Which of 13 crystals of space group P6_3/mmc has a maximum zone-centre phonon frequency without LO shift of 189.1 cm⁻¹, within 20.0 cm⁻¹? To find out, we calculate the maximum zone-centre phonon frequency without LO shift with PET-OMat-S in UPET, one candidate at a time. What we already know is the mean atomic mass of each crystal:

```
candidate  mean atomic mass (u)
AuCl                        116
Mg2PtPb                     113
LiErTa                      118
TiNb2C                       61
Sn                          119
TaPbTe3                     154
HfNb2C                       94
Ti2GaFe3                     55
Sc2GaFe3                     55
ZrNb2C                       72
LiAlS2                       25
MgAgN                        49
LiZrTa                       93
```

Among crystals of space group P6_3/mmc, a higher mean atomic mass has mostly gone together with a lower maximum zone-centre phonon frequency without LO shift in earlier results. That helps decide which candidate to try.

1. We start with Mg2PtPb, which comes out at 285.9 cm⁻¹.
2. The result is above the target, so we turn to a crystal with a higher mean atomic mass, namely Sn (119 u), which gives 178.6 cm⁻¹.

This crystal fits the target of 189.1 cm⁻¹, and the search ends here.